For GaIn3Se4 (P3m1), the strain along [11-20] under uniaxial stress is varied until the minimum direct gap is 0.252 eV within 0.009 eV. Each run is a PBE+D3(BJ) calculation in VASP. The settings open to us are limited to -1, 0, +1 and +2 %.

The first run, at 0 %, gives 0.319 eV. Too high. With one point the direction is unknown, so the next run is at -1 %, giving 0.382 eV.

A straight line through the last two runs reaches the target at about +1.1 %. The nearest available setting is +1 %, which gives 0.254 eV. Close enough to 0.252 eV, and the search stops here.

Table of these runs, chronological:

| strain (%) | minimum direct gap (eV) |
|---|---|
| 0 | 0.319 |
| -1 | 0.382 |
| 1 | 0.254 |